Suppose we need a crystal with a Young's modulus of 87.1 GPa, within 6.0 GPa, from a set of 12 crystals of space group P3m1. Calculations with PET-OMAD-S in UPET are done for one candidate after another.

The table below lists the mean nearest-neighbour distance of each candidate, taken from earlier calculations.

```
candidate   mean nearest-neighbour distance (Å)
Ru2SiGe                                    2.53
Zn2CdO3                                    1.99
AlGa3PN3                                   1.98
NbWSi2C4                                   1.94
Al2Ga3BN6                                  1.83
AlGaBP3                                    2.16
Zn2CdHgTe4                                 2.70
CdHg3TeS3                                  2.56
Al2GaIn3N6                                 2.00
Ga6Sb2AsP3                                 2.42
ZnCd2TeS2                                  2.51
In3SbAs2                                   2.67
```

In earlier results for crystals of space group P3m1, the mean nearest-neighbour distance and the Young's modulus mostly move in opposite directions, those with a larger mean nearest-neighbour distance having a lower Young's modulus. We follow this trend in choosing.

We begin with Zn2CdHgTe4, which gives 43.5 GPa.

The result is too low. Following the rule of thumb, we pick ZnCd2TeS2, which has a smaller mean nearest-neighbour distance of 2.51 Å, and obtain 49.2 GPa.

Since the result is too low, we move to Ga6Sb2AsP3, whose mean nearest-neighbour distance of 2.42 Å is smaller. Its result is 88.2 GPa.

This is the crystal that was sought, so the search ends here.